Biaxial strain in the (111) plane as a handle on the density of Ni3Ge (Cu3Au type)

For Ni3Ge (Cu3Au type), we want the biaxial strain in the (111) plane that gives a density of 9.74 g/cm³ within 0.03 g/cm³. Calculations with r2SCAN in VASP settle this. We can run the calculations at -4.5, -3, -1.5 and 0 %, and at no other settings.

Starting at 0 %, we get 9.36 g/cm³. Our value is too low. It is known that stretching a crystal usually lowers its density. Following that, we try −1.5 % and obtain 9.54 g/cm³. A linear estimate from the last two runs puts the target near −3.2 %. We run at −3 %, the closest setting available, and get 9.73 g/cm³. The result lies within the tolerance, and the search is done after three runs.

For reference, here are all the runs in the order they were carried out.

| strain (%) | density (g/cm³) |
|---|---|
| 0 | 9.36 |
| −1.5 | 9.54 |
| −3 | 9.73 |